At which pressure does the band gap of InAlN2 (P3m1) come to 1.178 eV, within 0.010 eV? The question is addressed by calculations with LDA, carried out in PySCF 2.15.1. The calculations start from structures previously relaxed with PBEsol. Runs can be carried out at 0, 5, 10, 15 and 20 GPa, and at no other settings.

A first calculation is made at 0 GPa and gives 1.023 eV. Because the opening run at the extreme end of the range already produced a value below the target, the search could move in one direction only. At 5 GPa the result was 1.109 eV. From a straight line through the latest two points, the target is expected at about 9.0 GPa. The next run therefore uses 10 GPa, the closest available setting, and yields 1.181 eV. That value is acceptable, and the search is complete.

Listed in the table that follows are all of the runs discussed above, from first to last.

\begin{tabular}{lr}
\hline
pressure (GPa) & band gap (eV) \\
\hline
0 & 1.023 \\
5 & 1.109 \\
10 & 1.181 \\
\hline
\end{tabular}